For ZnCdSeS (P3m1), I look for the biaxial strain in the (0001) plane at which the mean nearest-neighbour distance comes to 2.4739 Å, within 0.0010 Å, using Stillinger-Weber in LAMMPS. I can run the calculations at -1, 0, +1 and +2 % and at no other settings.

Starting at 0 %, I get a value of 2.4653 Å.

So far the value comes out too low. I choose +1 % next because stretching a crystal usually moves its atoms apart, and it gives 2.4732 Å.

That result is close enough to 2.4739 Å, and the search ends after two runs.